### Searching crystals that contain aluminium for one with the wanted band gap

I went looking among 13 crystals that contain aluminium for one with a band gap of 1.035 eV (tolerance 0.100 eV), running VASP 6.6.1 with HSE06 on one candidate after another.

Here is the mean nearest-neighbour distance for each candidate, taken from earlier calculations:

```
candidate    structure  mean nearest-neighbour distance (Å)
Al3B3SbP2N3       P31m                               1.7938
AlSiCN            P3m1                               1.8423
LaAlAu2O4         C2/m                               1.9972
Al3Ga2InP6        P3m1                               2.3821
Nb6AlIn           Pm-3                               2.5860
Sc3AlN4           Cmmm                               2.1745
Zn2AlAgSe4       I-42m                               2.4459
Al2SbAs           P3m1                               2.5195
Na2AlGaS4          I-4                               2.3887
Al4Sb3P          P-43m                               2.5199
AlCuTe2         Pmn2_1                               2.5741
AlCoNO          Pmc2_1                               1.8677
AlHgNO            Pmma                               1.8612
```

The choice was guided by earlier results on crystals that contain aluminium: those with a larger mean nearest-neighbour distance mostly have a smaller band gap.

I began with AlSiCN and found a band gap of 4.439 eV. Too high. Next I took AlCuTe2, whose mean nearest-neighbour distance is larger (2.5741 Å), and got 0.968 eV. So this is the crystal I was looking for, and I stopped after two runs.